Using VASP with PBE, I determine which of 13 crystals that contain nickel has a Fermi velocity of 5.4 ×10⁵ m/s, to within 0.1 ×10⁵ m/s, by calculating one candidate after another.

From earlier calculations I already have the volume per atom for every candidate:

```
candidate,volume per atom (Å³)
MnNi2Sb (Heusler),13.932
MnFeNi2 (I-4m2),11.807
NiAg (P4/mmm),14.247
NiAgAu2 (F-43m),16.254
Co2NiPt (P4/mmm),12.220
FeCoNi2 (I-4m2),11.079
MnInNiAg (P4mm),16.188
ZnNiCuPt (Pmm2),13.127
TiFeCoNi (P4mm),12.285
AlCo2Ni (P-6m2),11.652
InNiCu2 (F-43m),13.932
MnCoNiPb (F-43m),14.664
LuNiC2 (Amm2),11.667
```

Among crystals that contain nickel, a larger volume per atom has mostly gone with a higher Fermi velocity in earlier results. I let this guide my choice.

1. I start with ZnNiCuPt. Its Fermi velocity comes out as 4.0 ×10⁵ m/s.
2. With the result below the target, I go to a larger volume per atom and calculate MnCoNiPb (14.664 Å³). It gives 3.2 ×10⁵ m/s.
3. For MnCoNiPb, the value went the wrong way, contrary to the rule of thumb, so the volume per atom does not decide everything. I go on. Since the result falls short of the target, I choose NiAgAu2, with a larger volume per atom of 16.254 Å³. It yields 5.4 ×10⁵ m/s.

The result is close enough to 5.4 ×10⁵ m/s, so this crystal is my answer.